Which of 11 crystals of three elements has a density of 14.58 g/cm³, within 0.30 g/cm³? The density is calculated with PBEsol in the unnamed plane-wave code, one candidate at a time. The candidates are listed below together with their known mean atomic masses.

| candidate | mean atomic mass (u) |
|---|---|
| Co3Pt4Sn4 (P3m1) | 130.18 |
| HfWS4 (Imma) | 81.76 |
| ZrNb3C4 (Cmmm) | 52.25 |
| HfMo2N3 (Cm) | 68.74 |
| Ta2AlW (P4_2/mmc) | 143.18 |
| CrWO6 (P4/nmm) | 41.48 |
| TiMoSi4 (P4/mmm) | 42.69 |
| LuAlB4 (Cmmm) | 40.87 |
| Ni2PBr (P-4m2) | 57.07 |
| Cs2PtBr6 (Fm-3m) | 104.48 |
| ScInO3 (Pmn2_1) | 41.55 |

The search is guided by earlier results for crystals of three elements, in which those with a higher mean atomic mass mostly also have a higher density.

Co3Pt4Sn4 is calculated first. Its density is 13.51 g/cm³. The result is too low. Turning to a higher mean atomic mass, the next candidate is Ta2AlW (143.18 u), which gives 14.53 g/cm³. With this, the search has found the crystal it was looking for after two runs.